For In2AsP (Pmn2_1), the task is to find the share of In replaced by Ga at which the Poisson's ratio comes to 0.258, give or take 0.003. The runs were done with PBEsol in the unnamed plane-wave code. One thing to be aware of is that the setting cannot be varied freely. Runs are possible at 0, 25, 50, 75 and 100 % and at no other values.

The first run, at 25 %, gives 0.287. That is too high, and one run alone does not tell which way to go, so the second run is at 0 %. It gives 0.297.

The last two points, joined by a straight line, hit the target at about 97 %. The nearest setting to that is 100 %, which comes out at 0.245. If the value changed linearly, the target would be reached near 75 %. So the next run is at 75 %, the nearest setting available, giving 0.260. This is close enough to the target of 0.258, and the search ends after four runs.